## Candidate search for a specified longitudinal speed of sound among crystals of space group P3m1

This search looked for a crystal among 10 crystals of space group P3m1 whose longitudinal speed of sound was 4.6 km/s to within 0.1 km/s. Each candidate was calculated separately with PET-OMat-S+D3(BJ) in UPET 0.3.1.

For each candidate, the mean atomic mass was known beforehand:

| candidate | mean atomic mass (u) |
|---|---|
| Si6GeSn5 | 69.6 |
| GaIn2Sb3 | 110.8 |
| YScGaN3 | 40.9 |
| Ga4B2Sb3As3 | 74.2 |
| YScAlN3 | 33.8 |
| CdZnS2 | 60.5 |
| Zn3CdTe2Se2 | 90.2 |
| YScInN3 | 48.5 |
| Hg4Te3Se | 158.0 |
| Zn3Te2Se | 88.4 |

Candidates were picked using a trend seen in earlier results for crystals of space group P3m1, where those with a higher mean atomic mass mostly showed a lower longitudinal speed of sound.

1. The first candidate was YScGaN3, with a longitudinal speed of sound of 7.0 km/s.
2. Being too high, the value called for a crystal with a higher mean atomic mass. Zn3Te2Se, at 88.4 u, was chosen and gave 3.8 km/s.
3. A straight line through the last two results put the target at a mean atomic mass of about 76.5 u. Of the remaining candidates, Ga4B2Sb3As3 came nearest, with 74.2 u, and it gave 4.3 km/s.
4. The last two results, joined by a straight line, suggested a mean atomic mass of about 65.7 u. The next run was therefore for Si6GeSn5, at 69.6 u, and gave 4.6 km/s.

This crystal was accepted as the one sought, which ended the search.